Which of 10 crystals of space group P6_3/mmc has a density within 0.10 g/cm³ of 4.33 g/cm³? Candidates are calculated one by one with WC in SIESTA.

For each candidate, the mean atomic mass is available in advance:

```
candidate  mean atomic mass (u)
NaNbS2                       45
AlCuO2                       31
CaHI                         56
NaNbSe2                      68
NaNbO2                       37
SrO                          52
MgO                          20
Ti4AlN3                      33
InTlS2                       96
Li2HgPb                     105
```

For crystals of space group P6_3/mmc, earlier results link a higher mean atomic mass with a higher density in most cases. Candidates are picked on that basis. The first calculation, for MgO, yields a density of 2.95 g/cm³. Below target. Next is NaNbS2, chosen for its higher mean atomic mass (45 u), with the result 4.22 g/cm³. On a linear estimate, the target corresponds to a mean atomic mass of about 47 u. Among the candidates not yet tried, SrO is closest with 52 u. Its result is 4.31 g/cm³. With this result the target of 4.33 g/cm³ is met, and the search stops after three runs.